## A crystal with a target effective hole mass among crystals that contain molybdenum

Among 10 crystals that contain molybdenum, a crystal with an effective hole mass of 0.994 mₑ is sought, with a tolerance of 0.010 mₑ. Each candidate is calculated in turn, using r2SCAN in GPAW 26.7.0. Structural relaxation preceded these calculations and was done with PBE+D3(BJ). Earlier calculations give the band gap of every candidate. These values are collected in the table below.

| candidate | structure | band gap (eV) |
|---|---|---|
| MoSeS | P6_3mc | 0.78 |
| MoSeS | R3m | 0.76 |
| MoS2 | P6_3/mmc | 0.87 |
| WMoS4 | P-6m2 | 0.90 |
| MoTeSe | R3m | 0.66 |
| W3MoTe4Se4 | Pmm2 | 0.81 |
| MoTeSe | P6_3mc | 0.66 |
| W2Mo2SeS7 | P3m1 | 0.66 |
| MoSe2 | P6_3/mmc | 0.84 |
| MoSeS | P-3m1 | 0.67 |

The choice of candidates rests on earlier results for crystals that contain molybdenum. In these, the effective hole mass is mostly smaller where the band gap is larger. The first calculation is for MoSe2. It yields an effective hole mass of 0.863 mₑ. A result that is too low calls for a smaller band gap. The candidate MoSeS (R3m) has 0.76 eV. It yields 0.734 mₑ. The result for MoSeS (R3m) runs against the expected trend. Thus the band gap is not the only factor. Being below the target, this calls for a candidate with a smaller band gap. MoTeSe (R3m), at 0.66 eV, gives 0.998 mₑ. With this result, the target of 0.994 mₑ is met within the tolerance. The crystal sought has thus been found.